Calculations with r2SCAN, carried out in VASP, were used to determine the thickness of a film with (11-20) faces at which the density of states near the Fermi level of Ti (P6/mmm) equals 1.46 states/eV per atom within 0.05 states/eV per atom. All calculations start from structures previously relaxed with PBE. Calculations are available only at the following settings: 4.6, 6.9, 9.1 and 11.4 Å.

The first run, at 6.9 Å, gives 1.86 states/eV per atom. This is above the target. Since one run does not show which direction to take, a second run is made at 11.4 Å, giving 1.35 states/eV per atom. The target lies between the results at 6.9 Å and 11.4 Å, so the next run is made at 9.1 Å, between them. It gives 1.47 states/eV per atom. This is within the tolerance, and the search ends here.